Tuning the minimum direct gap of GaInS3 (Cmc2_1) by biaxial strain in the (010) plane

At which biaxial strain in the (010) plane does the minimum direct gap of GaInS3 (Cmc2_1) reach 1.982 eV, within 0.020 eV? Calculations with PBEsol+D3(BJ) in GPAW answer this. Before these calculations, the structures were relaxed with r2SCAN+D3(BJ). Calculations can be done at -1.5, -0.75, 0, +0.75 and +1.5 % and at no other setting.

A first calculation at 0 % yields 1.830 eV.

With the value too low and the direction unknown after one run, the next run is at −1.5 %. It yields 1.982 eV.

This is within the tolerance, and the search ends.